The question here is which of 9 crystals that contain gallium has a minimum direct gap of 0.22 eV, within 0.05 eV. The minimum direct gap was calculated with LDA in GPAW, for one candidate at a time. Before these calculations, the structures were relaxed with a different method, PBE+D3(BJ).

We list below the mean atomic mass of all candidates, which is known beforehand.

| candidate | structure | mean atomic mass (u) |
|---|---|---|
| GaB3P2N2 | Imm2 | 24 |
| GaIn3Se4 | P2_1/m | 91 |
| AlGaIn2Se3S | P3m1 | 74 |
| Ga8SeS7 | P3m1 | 54 |
| Ga6In2Se5S3 | P3m1 | 71 |
| Ga6PN5 | P-6m2 | 43 |
| Ga4Te2SeS | Cm | 81 |
| Li3AlGa2S6 | C2 | 32 |
| GaInS2 | R3m | 62 |

For crystals that contain gallium, earlier results indicate that the minimum direct gap is mostly smaller where the mean atomic mass is higher. The choice of candidates follows this trend. For the first candidate, Li3AlGa2S6, the calculation yields a minimum direct gap of 1.44 eV. This is above the target, so we turned to Ga4Te2SeS, whose mean atomic mass of 81 u is higher. Its result is 0.43 eV. Fitting a straight line to the last two results gives a mean atomic mass of about 91 u for the target. The next candidate is GaIn3Se4 (91 u), the nearest one remaining, which gives 0.20 eV. The search is complete: this is the crystal being looked for.